The task is to find a crystal with a minimum direct gap of 1.547 eV, within 0.050 eV, among 11 films that contain nitrogen. Calculations run one by one with PBE in VASP. Earlier calculations give the mean nearest-neighbour distance for every candidate. These values are listed here.

| candidate | crystal structure | film | mean nearest-neighbour distance (Å) |
|---|---|---|---|
| Al2GaB3P3N3(10-10) | P31m | 14.3 Å | 1.742 |
| ZnSiN2(11-20) | R3m | 9.3 Å | 1.771 |
| ZnGeN2(100) | Pna2_1 | 8.3 Å | 1.851 |
| GaAl3N4(11-20) | P3m1 | 4.7 Å | 1.843 |
| GaInN2(11-20) | R3m | 8.5 Å | 1.978 |
| Al2GaInN4(010) | Cm | 8.1 Å | 1.902 |
| AlGaB2N4(11-20) | P3m1 | 4.3 Å | 1.585 |
| ScN(110) | rock salt | 12.8 Å | 2.151 |
| Ga3InN4(10-10) | – | 11 Å, In at the surface | 1.964 |
| NaNO2(010) | Imm2 | 11.0 Å | 1.556 |
| ScAl2Ga3N6(10-10) | P31m | 4.9 Å | 1.866 |

Guide for this search: among films that contain nitrogen, those with a larger mean nearest-neighbour distance mostly have a smaller minimum direct gap. This comes from earlier results.

Starting candidate: ZnSiN2(11-20), with 1.130 eV. The result is below the target. AlGaB2N4(11-20) has a smaller mean nearest-neighbour distance (1.585 Å) and is tried next. It gives 1.519 eV. This crystal fits. The search is complete after two runs.